At which biaxial strain in the (0001) plane does the mean nearest-neighbour distance of ScBO3 (R-3c) reach 1.5569 Å, within 0.0009 Å? PBE calculations in GPAW 26.7.0 answer this. The set of possible settings consists of 0, +1.2, +2.4 and +3.6 % and nothing in between.

A first run at 0 % returns 1.5382 Å.

The current result is too low. We use the fact that stretching a crystal usually moves its atoms apart and choose +2.4 % as the next setting. This run gives 1.5506 Å.

A straight line through the last two runs reaches the target at about +3.6 %. The nearest available setting, +3.6 %, gives 1.5570 Å.

We accept this result, since it falls within the tolerance around the target 1.5569 Å. The search ends after three runs.